Our aim was to find a candidate among 14 crystals of space group C222 that contain oxygen with a band gap within 0.2 eV of 3.1 eV. The calculations were done one crystal at a time in SIESTA 5.4.2 with PBE. For each candidate, the volume per atom is known from previous calculations:

| candidate | volume per atom (Å³) |
|---|---|
| HfTi2GeO8 | 12.271 |
| Ti2CO6 | 15.280 |
| ZrGe3O8 | 12.131 |
| ZrGe2O6 | 19.935 |
| ZrTi2NbO8 | 12.906 |
| Ti2GeO6 | 19.079 |
| Hf2GeO6 | 22.080 |
| HfSi2O6 | 17.266 |
| HfTi2SiO8 | 11.579 |
| TaNbV2O8 | 12.459 |
| Ge2SnO6 | 18.885 |
| ZrHf2O6 | 24.855 |
| Hf2TiO6 | 22.907 |
| Ti2SnO6 | 21.091 |

Earlier results for crystals of space group C222 that contain oxygen show that those with a larger volume per atom mostly have a larger band gap. We used this to guide which candidate to try. The first candidate is ZrTi2NbO8, and its band gap comes out as 0.0 eV. Since this is too low, the next candidate should have a larger volume per atom. We chose Hf2GeO6 (22.080 Å³) and got 4.3 eV. Following a straight line through the last two points, the target should be at a volume per atom of roughly 19.520 Å³. ZrGe2O6 (19.935 Å³) is the closest remaining candidate, and it gives 3.7 eV. From a straight line through the last two results, the target lies at a volume per atom of about 17.790 Å³. The nearest candidate left is HfSi2O6, with 17.266 Å³, giving 5.0 eV. The result for HfSi2O6 is further from the target than before, which the rule of thumb did not predict. The volume per atom is only part of the story, and the search goes on. Since the result is too high, a candidate with a smaller volume per atom was selected, namely Ti2CO6 (15.280 Å³), which gives 3.1 eV. This matches 3.1 eV within the tolerance, so the search is over.